At which biaxial strain in the (010) plane does the in-plane stress of Ni2Ge (Pnma) come to 2.1 GPa, within 0.3 GPa? This is determined with PBE in VASP 6.6.1. Computations were restricted to -1.5, -0.75, +0.75 and +1.5 %.

A first run at +1.5 % gives 2.7 GPa. The value so far is too high. Since more stretching needs more tensile stress, the next setting is -0.75 %, which gives -1.5 GPa. The target lies between the results at -0.75 % and +1.5 %, so the next run is at +0.75 %, between them. It gives 1.4 GPa. No setting meets the tolerance. The target 2.1 GPa lies between the results for the neighbouring settings +0.75 % and +1.5 %, and neither is close enough. The closest is +1.5 %, with 2.7 GPa. Linear interpolation reaches the target at about +1.15 %.